Selection among crystals of space group P6_3/mmc by band gap

Which of the 9 crystals of space group P6_3/mmc has a band gap of 0.217 eV, to within 0.030 eV? Calculations with PBE+D3 in SIESTA 5.4.2 answer this, taking one candidate at a time. Earlier calculations give the following values of mean nearest-neighbour distance for the candidates.

```
candidate  mean nearest-neighbour distance (Å)
InCuO2                                   1.942
InSe                                     2.688
InTe                                     2.843
Li3Sb                                    2.664
AlInO3                                   1.957
SrAgAs                                   2.868
LiBC                                     1.845
GaCuO2                                   1.905
Li3P                                     2.446
```

In earlier results for crystals of space group P6_3/mmc, the band gap mostly falls as the mean nearest-neighbour distance rises: a larger mean nearest-neighbour distance goes with a smaller band gap. The candidates are chosen accordingly.

Li3P is calculated first. Its band gap is 0.688 eV.

Too high. Next: InTe, with a larger mean nearest-neighbour distance (2.843 Å). Result: 0.170 eV.

The value is below the target, which calls for a smaller mean nearest-neighbour distance. InSe, at 2.688 Å, gives 0.208 eV.

The tolerance is met, and this crystal is the one looked for. The search took three runs.